### Adjustment of biaxial strain in its plane to set the film height of LaTbTe6 (single layer)

This section finds, by PBEsol calculations in the unnamed plane-wave code, the biaxial strain in its plane at which the film height of LaTbTe6 (single layer) comes within 0.008 Å of 9.236 Å. Calculations are available only at -0.8, 0, +0.8 and +1.6 %.

The first run, at 0 %, gives 9.180 Å.

Below target, direction unknown. A second run at +1.6 % gives 9.069 Å.

The straight line through the previous two results meets the target at roughly −0.81 %, so the next run is at −0.8 %, the closest setting available. It gives 9.234 Å.

This meets the target within the tolerance. No further runs were made.

The following table lists all runs, ordered by time of execution.

| strain (%) | height (Å) |
|---|---|
| 0 | 9.180 |
| 1.6 | 9.069 |
| −0.8 | 9.234 |